Matching a wanted minimum direct gap within crystals of four elements

This search goes through 10 crystals of four elements looking for a minimum direct gap of 2.0 eV, within 0.1 eV. We run PBE in VASP on one candidate at a time. For the geometry, we relied on structures relaxed earlier with LDA.

The table gives the known mean atomic mass of each candidate.

| candidate | structure | mean atomic mass (u) |
|---|---|---|
| Sc2AlInO6 | R3 | 33 |
| LaLuNb2O8 | C2 | 52 |
| MgCd4SeS4 | I-4m2 | 68 |
| CaHfO2F2 | R3m | 48 |
| LuSc2BiO6 | P4/mmm | 57 |
| SiGeN2O | Cm | 29 |
| ScNbCo2Sb2 | R3m | 83 |
| Cs2ZnPbBr6 | Pmm2 | 102 |
| YScAlN3 | P3m1 | 34 |
| V2ZnCdO7 | C2 | 36 |

Among crystals of four elements, a higher mean atomic mass has mostly gone with a smaller minimum direct gap in earlier results, so that is our guide here. The search opens with CaHfO2F2. Its minimum direct gap is 5.7 eV. The value is too high, so we went for Cs2ZnPbBr6, which has a higher mean atomic mass of 102 u. It gives 2.0 eV. This is the one we were looking for, found after two runs.